The target is a substitution energy of 1.95 eV, with a tolerance of 0.10 eV. We compute candidates from 10 carbon-doped crystals one after the other, using r2SCAN in VASP 6.6.1. Earlier calculations give the change in volume per atom for every candidate, as the following table shows.

\begin{tabular}{lrrr}
\hline
candidate & crystal structure & defect & change in volume (\%) \\
\hline
MoB2 & P6/mmm & C-doped, cell of 24 atoms & 0.402 \\
Si3Ge3N8 & R-3m & C-doped, cell of 28 atoms & 1.084 \\
PbO2 & P4\_2/mnm & C-doped, cell of 24 atoms & 2.351 \\
Ti8N5 & P-4m2 & C-doped, cell of 26 atoms & 0.762 \\
InAlN2 & R3m & C-doped, cell of 28 atoms & 0.707 \\
ScN & P6\_3/mmc & C-doped, cell of 32 atoms & 0.798 \\
ZrHfTiN3 & Imm2 & C-doped, cell of 30 atoms & 0.557 \\
ScTaN2 & P6\_3/mmc & C-doped, cell of 32 atoms & 0.576 \\
Si3Sn3N8 & P-6 & C-doped, cell of 28 atoms & 1.655 \\
YN & rock salt & C-doped, cell of 32 atoms & 0.742 \\
\hline
\end{tabular}

For carbon-doped crystals, earlier results link a larger change in volume per atom with a higher substitution energy in most cases. The next choice relies on this.

We begin with C-doped ScN and find 4.47 eV. The result lies above the target. We move to a smaller change in volume per atom and choose C-doped MoB2 (0.402 %), which yields 1.94 eV. This crystal matches the target of 1.95 eV, and the search stops after two runs.